Choosing the share of Ti replaced by Ta for a desired distance to the site's neighbours in Ti10Ga6C (P-31m)

The target is a distance to the site's neighbours of 2.6951 Å for Ti10Ga6C (P-31m), with a tolerance of 0.0003 Å, and the setting to be varied is the share of Ti replaced by Ta. The calculations are done with HSE06 in the unnamed plane-wave code. Runs can be carried out only at 0, 3.33, 5 and 10 %, so the answer has to be found among these settings.

At 10 %, the first run gives a value of 2.6975 Å. The search began at one of the two extreme settings, and the value obtained there was too high. This leaves only the settings on a single side as options, and 5 % was run next. It gave 2.6960 Å.

By a linear estimate from the two most recent runs, the target lies at about 2.0 %. The calculation at the nearest available setting, 3.33 %, gives 2.6952 Å. This is within the tolerance, and the search ends here after three runs.